You wanted to know what biaxial strain in the (001) plane brings the mean nearest-neighbour distance of Al2GaInO6 (Cm) to 1.885 Å, give or take 0.001 Å. I ran MACE-MPA-0 calculations in MACE 0.3.16 to find out. We can run at -1, 0, +1 and +2 %, but not at anything in between or beyond those.

At 0 %, the starting point, the result was 1.888 Å.
Because stretching a crystal usually moves its atoms apart, a value that is too high tells you which side of the range to search. I therefore went to -1 % and got 1.885 Å.
That falls within the tolerance, so no further runs were needed.